## Ca2AuN (Heusler): matching a target lattice parameter a by adjusting the pressure

The question here is at which pressure the lattice parameter a of Ca2AuN (Heusler) reaches 6.53 Å, within 0.01 Å. We answer it with PBE calculations in CP2K. Runs can be done at 0, 2.5, 5, 7.5 and 10 GPa, but not at any setting in between or beyond.

A first calculation at 0 GPa yields 6.80 Å. So far the value is too high. Since pressure usually shortens the lattice parameters, the next setting to try is 2.5 GPa, which gives 6.72 Å. From a straight line through the two latest results, the target should be reached at about 8.4 GPa. Running at 7.5 GPa, the nearest option, gives 6.58 Å. Drawing a straight line through the last two points puts the target near 9.3 GPa, so we run at 10 GPa, the closest setting available, and get 6.53 Å. This result is close enough, so no further runs are needed.